Screening crystals that contain arsenic for a specified density

The aim here is to identify, among 14 crystals that contain arsenic, a crystal whose density equals 6.519 g/cm³ within 0.300 g/cm³. Candidates are calculated one after another with PBE in GPAW. Known values of the mean atomic mass for all candidates are collected in the table below.

| candidate | mean atomic mass (u) |
|---|---|
| GaIn2As3 (I-4m2) | 87.4 |
| Ca3Ag3AsP2 (P-6) | 64.5 |
| K4HgAs2 (R-3m) | 72.4 |
| Y2GaSn2As (Amm2) | 93.3 |
| Au2As2TeSe2S3 (Cm) | 92.6 |
| MnRuAs (P-62m) | 77.0 |
| TaWMoAs3 (P3m1) | 114.3 |
| In2SbAs (R3m) | 106.6 |
| Al3GaSb2As2 (Fmm2) | 68.0 |
| TaAs2 (I4/mmm) | 110.3 |
| Na3Sc3Ag6AsP5 (P3) | 60.0 |
| In2AsP (P2_13) | 83.9 |
| Al3As2N (I-4m2) | 40.8 |
| Al2InAs3 (P3m1) | 65.6 |

The choice is guided by a trend in earlier results for crystals that contain arsenic: those with a higher mean atomic mass mostly show a higher density.

1. The first calculation, for Na3Sc3Ag6AsP5, gives a density of 5.331 g/cm³.
2. Since the value falls short of the target, the next candidate should have a higher mean atomic mass. The choice falls on Al3GaSb2As2 (68.0 u), which gives 4.221 g/cm³.
3. Contrary to the rule of thumb, the calculation for Al3GaSb2As2 moves the result away from the target, so factors other than the mean atomic mass must play a part. The search continues. To raise the result, the search moves to a higher mean atomic mass, selecting GaIn2As3 (87.4 u). The value obtained is 5.266 g/cm³.
4. The last two results, joined by a straight line, point to a mean atomic mass of about 110.7 u. This is best matched among the remaining candidates by TaAs2 (110.3 u), for which the value is 10.810 g/cm³.
5. A straight line through the last two results places the target at a mean atomic mass of about 92.6 u. Of the remaining candidates, Au2As2TeSe2S3 comes closest, with 92.6 u, and gives 5.534 g/cm³.
6. A straight line through the preceding two results meets the target at a mean atomic mass of approximately 95.9 u. The candidate closest to this is Y2GaSn2As, with 93.3 u, and it yields 6.425 g/cm³.

The result matches the target of 6.519 g/cm³, so this crystal is the one sought.